The question considered here is at which biaxial strain in the (001) plane the minimum direct gap of BAs (zinc blende) reaches 3.0 eV, to within 0.1 eV. It is answered by calculations with PBE+D4 in CP2K. Only the settings 0, +1, +2 and +3 % are accessible to calculation.

A first calculation at 0 % yields 3.3 eV. The search began at a setting at the edge of the range, where the value proved too high. This leaves settings on a single side, of which +1 % comes next. Its result is 3.2 eV. Drawing a straight line through the two most recent results, one expects the target at roughly +3.0 %. At +3 %, the nearest setting to this, the value is 2.8 eV. On a linear estimate from the preceding two runs, the target should be met near +2.0 %. The next run is at +2 %, the nearest setting available, and gives 3.0 eV. This result agrees with the target of 3.0 eV within the tolerance, and the search ends after four runs.